## Matching a set film height for WMoO6 (single layer) by varying the biaxial strain in its plane

This entry records a search for the biaxial strain in its plane that brings the film height of WMoO6 (single layer) to 6.13 Å, with a tolerance of 0.01 Å. Each run uses PET-OMat-S in UPET. Results can only be obtained for 0, +1.5, +3 and +4.5 %.

The first run, at 0 %, gives 6.38 Å.

With the first result too high at an end of the range, only one side of the settings was left to try. Setting +3 % came next and yielded 6.21 Å.

On a linear estimate from the two latest runs, the target lies near +4.4 %. The nearest setting is +4.5 %, giving 6.13 Å.

This lies within the tolerance, so the search ends here.